**Finding the strain along [0001] under uniaxial stress at which AlIn4P5 (R3m) has a given volume per atom**

Exercise: at which strain along [0001] under uniaxial stress does the volume per atom of AlIn4P5 (R3m) reach 24.476 Å³, within 0.030 Å³? We answer this with calculations using PBEsol in VASP. The allowed settings are -2, -1, 0, +1 and +2 %. We cannot run a calculation at any other setting.

At -1 %, the first calculation gives 24.223 Å³. The value so far is too low. We know that stretching a crystal usually gives it more volume. So the next setting is +1 %, on the side this points to. It gives 24.483 Å³. This meets the target of 24.476 Å³ within the tolerance. The search took two runs.